Here's a search for the biaxial strain in the (010) plane at which AuPtSn8 (C222) has a volume per atom of 26.5 Å³ (tolerance 0.1 Å³). All runs are PBE, done in CP2K. For reference, the setup only allows runs at -2.4, -1.2, 0, +1.2 and +2.4 %.

The first run, at 0 %, gives 26.0 Å³. The value so far is too low. Since stretching a crystal usually gives it more volume, the next setting to try is +2.4 %, which gave 26.9 Å³. From the last two runs, a linear estimate gives about +1.3 %. The next run is at +1.2 %, the closest setting available, and it gives 26.4 Å³. That's within the tolerance, so the search is done.